### GaIn3Se4 (P3m1): determination of the strain along [1-100] under uniaxial stress that yields a target band gap

It is to be determined at which strain along [1-100] under uniaxial stress the band gap of GaIn3Se4 (P3m1) reaches 0.394 eV, within 0.010 eV. This is answered by calculations with PBEsol+D3(BJ) in SIESTA. Prior to these calculations, all structures were relaxed with PBE+D3(BJ). Only the settings -2, -1, 0 and +1 % are available for runs.

At +1 %, a value of 0.199 eV is obtained in the first run.

With the first run made at a limit of the range and its value too low, settings on only one side are left for consideration. −1 % is selected next. The result is 0.330 eV.

A linear estimate places the target at about −2.0 %. Since −2 % is the nearest setting available, the next run is made there, with a result of 0.391 eV.

The search therefore ends, the target of 0.394 eV having been reached within the tolerance after three runs.